The task is to find, among 12 crystals that contain strontium, a crystal whose maximum zone-centre phonon frequency without LO shift is 335 cm⁻¹ within 20 cm⁻¹. Each candidate is computed in turn with PBEsol in the unnamed code.

For each candidate, the bulk modulus from earlier calculations is listed here.

```
candidate   structure  bulk modulus (GPa)
Sr3Si2Sb4        C2/c               36.06
Sr2MnO3          Immm              101.15
SrMnSO6          P312              128.93
Sr2VReO6        Fm-3m              196.37
Sr2NiCuAs2      P-6m2               70.55
SrSi2       CdI2 type               59.19
Sr2Ca2Bi2O       Imm2               39.33
SrZnCuGe2       I-4m2               73.61
Sr3Al2O6       I4/mmm              130.56
SrAl2Ga2        P-3m1               48.08
SrB2C2         I4/mcm              134.47
Sr2HfTiO6      P4/mmm              177.53
```

To guide the choice, we use a trend from earlier results for crystals that contain strontium: those with a higher bulk modulus mostly have a higher maximum zone-centre phonon frequency without LO shift.

Starting with SrSi2, the calculation gives a maximum zone-centre phonon frequency without LO shift of 417 cm⁻¹.

To bring the result down, the search picks a crystal with a lower bulk modulus: Sr2Ca2Bi2O (39.33 GPa). It gives 325 cm⁻¹.

With this crystal the search ends after two runs.